We want the pressure that brings the volume per atom of ZnSiN2 (R3m) to 9.7 Å³, with a tolerance of 0.1 Å³. To find it, we run calculations with MS2 in VASP at several settings. Only the settings 0, 5, 10 and 15 GPa are open to us, so we work with these.

The first run, at 0 GPa, gives 10.4 Å³.

So far the result is too high. Here it helps that pressure lowers the volume per atom. Following that, we move to 10 GPa, which gives 9.9 Å³.

Drawing a straight line through the last two points, we expect the target near 14.0 GPa. We run the closest setting, 15 GPa, and get 9.7 Å³.

We are within the tolerance now, and the search stops.